For SiGeSnS6 (Cc), we seek the pressure at which the volume per atom comes to 23.63 Å³ within 0.20 Å³, using PET-OMat-S calculations in UPET 0.3.1. Calculations are available only at 0, 1, 2 and 3 GPa, so the answer must be chosen from these settings.

Starting at 0 GPa gives 25.80 Å³. The value so far is too high. Since pressure lowers the volume per atom, the next run uses 1 GPa, which gives 24.57 Å³. A straight line through the last two runs reaches the target near 1.8 GPa. The nearest available setting, 2 GPa, gives 23.60 Å³. The result is within the tolerance, which ends the search after three runs.